The task: among 11 crystals of space group R3, find one with a minimum optical phonon frequency of 201.01 cm⁻¹, give or take 6.00 cm⁻¹. Each candidate is calculated separately with PBE, using the unnamed code. Earlier calculations give the volume per atom for each candidate, as listed here.

| candidate | volume per atom (Å³) |
|---|---|
| Mg5ZnSe6 | 26.36 |
| Mg2TiSiO6 | 9.75 |
| Mg2ZrSiO6 | 10.26 |
| ScAl2GaO6 | 9.85 |
| Mg5ZnO6 | 12.21 |
| Hf2FeCuO6 | 11.96 |
| Mg5ZnS6 | 22.61 |
| ScAl3O6 | 9.47 |
| HfZnFe2O6 | 11.01 |
| HfCd2SnO6 | 12.99 |
| Si7Ge | 18.81 |

Earlier results for crystals of space group R3 show that those with a larger volume per atom mostly have a lower minimum optical phonon frequency. We use this to guide the choice. First up is Si7Ge, with a result of 124.89 cm⁻¹. Since the result is too low, Mg5ZnO6 comes next. Its volume per atom of 12.21 Å³ is smaller. The calculation gives 144.46 cm⁻¹. Being below the target, the result points to a smaller volume per atom. For ScAl3O6 (volume per atom 9.47 Å³), the calculation gave 232.03 cm⁻¹. A linear estimate from the last two results suggests a volume per atom of roughly 10.44 Å³. We take Mg2ZrSiO6, whose volume per atom of 10.26 Å³ is nearest, and get 201.32 cm⁻¹. So this crystal is the one we were looking for.